We look among 9 crystals that contain indium for one whose elastic constant C44 equals 14 GPa to within 2 GPa. Each candidate in turn receives a MACE-MPA-0 calculation in MACE.

The table below lists the mean nearest-neighbour distance for every candidate, taken from earlier calculations.

| candidate | mean nearest-neighbour distance (Å) |
|---|---|
| Li2GaInS4 (I-4) | 2.3703 |
| LaYIn2O6 (P3m1) | 2.2899 |
| Sc3InO (Pm-3m) | 2.4244 |
| Al3Ga4InSb8 (P3m1) | 2.6928 |
| MgIn2SbP (P6_3mc) | 2.7740 |
| In4SiPb (R3m) | 2.9524 |
| GaInNi2Cu2 (P-6m2) | 2.4776 |
| In2AsP (R3m) | 2.6141 |
| Sc2TiInO6 (R3) | 2.0581 |

The choice of the next candidate follows a trend seen in earlier results for crystals that contain indium: a larger mean nearest-neighbour distance mostly comes with a lower elastic constant C44. The first candidate is In2AsP, and its elastic constant C44 comes out as 21 GPa. Since the result exceeds the target, the next candidate has a larger mean nearest-neighbour distance. We take MgIn2SbP (2.7740 Å) and find 14 GPa. This crystal matches the target 14 GPa and ends the search after two runs.